We now seek, among 12 crystals that contain tungsten, a crystal with a band gap of 1.22 eV, allowing 0.01 eV. The band gap is obtained with HSE06@PBE in GPAW 26.7.0 for one candidate after another. The geometry of each crystal comes from an earlier relaxation with PBE+D3(BJ), which is a different method from the one used here.

Before any calculation, we have the mean atomic mass of each candidate, as listed below.

| candidate | mean atomic mass (u) |
|---|---|
| WMoS4 (Pmmn) | 68 |
| WMoTeSe3 (C2/m) | 107 |
| WMoS4 (Cm) | 68 |
| WSeS (P6_3mc) | 98 |
| WMo2Se2S4 (Cm) | 74 |
| W4TeS7 (Cm) | 91 |
| W2MoS6 (Cm) | 73 |
| WMo3Te2SeS5 (Pm) | 81 |
| WMoSe4 (P-6m2) | 99 |
| W3MoTe4Se4 (Cm) | 123 |
| WSe2 (R3m) | 114 |
| WMoSe3S (Pmn2_1) | 91 |

Within crystals that contain tungsten, earlier results show a higher mean atomic mass mostly paired with a smaller band gap, and this is what guides the choice here.

For W2MoS6, the first candidate, the calculation gives a band gap of 1.36 eV. To bring the value down, we move to a higher mean atomic mass and take W4TeS7, at 91 u. The calculation gives 1.33 eV. Too high. Following the rule of thumb, we choose WMoTeSe3, whose mean atomic mass of 107 u is higher, and find 1.04 eV. The two latest results, taken on a straight line, point to a mean atomic mass of roughly 97 u. We choose WSeS, whose mean atomic mass of 98 u is the nearest remaining, and obtain 1.23 eV. This crystal satisfies the search, which ends here after four runs.